Calculations with PBEsol in the unnamed code, one candidate at a time, are to find which of 12 crystals that contain mercury has a basal-plane lattice thermal conductivity at 300 K of 3.49 W/(m K) within 0.10 W/(m K). Earlier calculations supply the Debye temperature of the candidates, which the table below collects.

| candidate | structure | elastic Debye temperature (K) |
|---|---|---|
| Cu2HgGeTe4 | I-42m | 194.68 |
| Hg6Te3Se2S | P3m1 | 137.53 |
| Cd4HgTe3Se2 | R3m | 159.51 |
| MgHgTe2 | P3m1 | 148.13 |
| MgHg2Te3 | P3m1 | 143.74 |
| Hg5Se4S | R3m | 148.33 |
| TlAgHg2Te4 | I-42m | 138.37 |
| GaCuHg2Te4 | I-4 | 174.58 |
| Cd2HgS3 | P3m1 | 197.20 |
| Hg6SeS5 | P3m1 | 159.91 |
| InAgHg2Te4 | I-42m | 148.04 |
| GaCuHg2Se4 | I-4 | 195.65 |

Earlier results for crystals that contain mercury show that those with a higher Debye temperature mostly have a higher basal-plane lattice thermal conductivity at 300 K. The choice of candidate follows this rule.

1. The search starts with GaCuHg2Se4, which gives 1.64 W/(m K).
2. The result is too low, which points to a higher Debye temperature. The next candidate is therefore Cd2HgS3, with a Debye temperature of 197.20 K, and it gives 3.46 W/(m K).

The result meets the target of 3.49 W/(m K) within the tolerance, so this is the crystal sought.